Biaxial strain in the (010) plane required for a specified minimum optical phonon frequency in MgSiN2 (Pna2_1)

This memo records a search for the biaxial strain in the (010) plane at which MgSiN2 (Pna2_1) has a minimum optical phonon frequency of 203.21 cm⁻¹, within 0.60 cm⁻¹, using PBEsol in the unnamed code. Runs are available only at the following settings: -1.2, 0, +1.2 and +2.4 %.

Run 1 at -1.2 %: 214.17 cm⁻¹. The extreme setting used first gave a value above the target, so the search continues on one side only, with +1.2 %. The result is 207.35 cm⁻¹.

By a linear estimate, the target lies at about +2.7 %. Running at the nearest available setting, +2.4 %, gives 202.97 cm⁻¹. This satisfies the tolerance, so no further runs are needed. Total: three runs.

For reference, the runs described above are tabulated here in chronological order.

<table>
<tr><th>strain (%)</th><th>min. optical phonon at Γ (cm⁻¹)</th></tr>
<tr><td>-1.2</td><td>214.17</td></tr>
<tr><td>1.2</td><td>207.35</td></tr>
<tr><td>2.4</td><td>202.97</td></tr>
</table>